What thickness of a film with (11-20) faces puts the work function of TaWN2 (P3m1) at 3.81 eV? Within 0.03 eV is good enough. We try settings one by one with LDA in Quantum ESPRESSO 7.5. The choices are 4.5, 6, 7.5 and 9 Å. Those are the only settings we can run.

Let's begin at 7.5 Å. We get 4.18 eV. That's too high. One run doesn't tell us which way to go. So we try 4.5 Å next. It gives 3.79 eV. This one is within the tolerance. So we are finished. It took two runs.